The aim is to identify, among 9 point defects in crystals that contain oxygen, a crystal whose gap between filled and empty levels is 0.16 eV to within 0.03 eV. Candidates are calculated one after another with PBEsol+U using SIESTA 5.4.2.

Earlier calculations give the following values of change in volume per atom for the candidates.

| candidate | crystal structure | defect | change in volume (%) |
|---|---|---|---|
| TiO2 | I4_1/amd | In-doped, +2.4% biaxial strain in the (001) plane, cell of 24 atoms | 3.7 |
| CdTiO3 | R-3 | 16.7% N | 1.6 |
| Li2Ti6O13 | C2/m | 3.85% N | 0.5 |
| ZrHf2TiO8 | Pmm2 | 12.5% N | 1.0 |
| Li4H3BrO3 | P2_1/m | 12.5% Co | -1.0 |
| Zr2N2O | Immm | 10% V, +3% biaxial strain in the (100) plane | -2.0 |
| InCuO2 | P6_3/mmc | Pb-doped, cell of 32 atoms | 2.3 |
| ZnSnO3 | R-3 | Nb-doped, cell of 40 atoms | 0.4 |
| CsCuO2 | Cmcm | 25% Zn | 0.6 |

Earlier results for point defects in crystals that contain oxygen show that those with a larger change in volume per atom mostly have a smaller gap between filled and empty levels. This guides the choice of the next candidate. In-doped TiO2 is taken first. Its gap between filled and empty levels comes out as 0.00 eV. Too low, so the search moves to a smaller change in volume per atom. Pb-doped InCuO2, with 2.3 %, gives 0.00 eV. This result is too low. A crystal with a smaller change in volume per atom is therefore next. This is CdTiO3 with 16.7% N, with a change in volume per atom of 1.6 %. It gives 0.16 eV. As the result falls within the tolerance, this crystal is the one the search was for.